The task is to find, among 14 crystals that contain silicon, a crystal with a static permittivity of 5.1, within 0.7. Candidates are calculated one at a time with PBEsol in Quantum ESPRESSO.

Earlier calculations give the following values of band gap for the candidates.

| candidate | band gap (eV) |
|---|---|
| SiO2 (P2_12_12_1) | 5.6 |
| NaSi2N3 (Cmc2_1) | 4.2 |
| MgSiN2 (I-42d) | 3.4 |
| Zr3Si3N8 (R3) | 2.4 |
| LiSi2N3 (Cmc2_1) | 5.0 |
| SiO2 (P3_121) | 5.7 |
| Ag2SiF6 (Fm-3m) | 2.2 |
| HfSi5N8 (R-3m) | 1.8 |
| MgSiN2 (Pna2_1) | 4.1 |
| Hf3Si3N8 (R3) | 2.7 |
| SiGe (zinc blende) | 0.5 |
| Si5SnN8 (R-3m) | 2.4 |
| Si4GePbN8 (F-43m) | 1.9 |
| SiO2 (P4_12_12) | 5.6 |

In earlier results for crystals that contain silicon, the static permittivity is mostly lower when the band gap is larger. This relation is used to select the next candidate.

The calculation for Si5SnN8, chosen first, gives a static permittivity of 14.2. The result is too high. The next candidate, LiSi2N3, has a larger band gap (5.0 eV) and gives 8.8. Too high. Moving to a larger band gap, the next candidate is SiO2 (P3_121) (5.7 eV), with a result of 4.7. This crystal therefore meets the criterion, and the search stops after three runs.